The question is simple: for which pressure does the density of SrAl2SnO6 (I-42m) come to 5.93 g/cm³, within a margin of 0.01 g/cm³? Calculations with PET-MAD-S 1.6 in UPET 0.3.1 supply the answer. The choice is limited, as the calculations can be carried out only at 0, 2, 4 and 6 GPa.

Starting at 0 GPa, we obtain 5.74 g/cm³.

Because pressure raises the density, a value that is too low points towards 4 GPa. Running that setting yields 5.87 g/cm³.

On a straight line through the last two points, the target falls at about 5.8 GPa. The closest setting we can use is 6 GPa, and it yields 5.93 g/cm³.

Close enough to the target of 5.93 g/cm³, that result ends the search.